We want the band gap of Ga2Se3 (P6_122) at 1.207 eV, within 0.040 eV, and need the thickness of a film with (0001) faces that gets us there. Method: PBEsol, program: GPAW 26.7.0. The available settings are limited to 6.4, 9.6, 12.8 and 16 Å, and the answer must be sought among these.

We started at 16 Å and got 0.962 eV. First run was at the edge of the available settings, and the value fell short. That leaves only settings on one side to try. Running 9.6 Å next: 1.200 eV. That is within the tolerance, so the search stops here after two runs.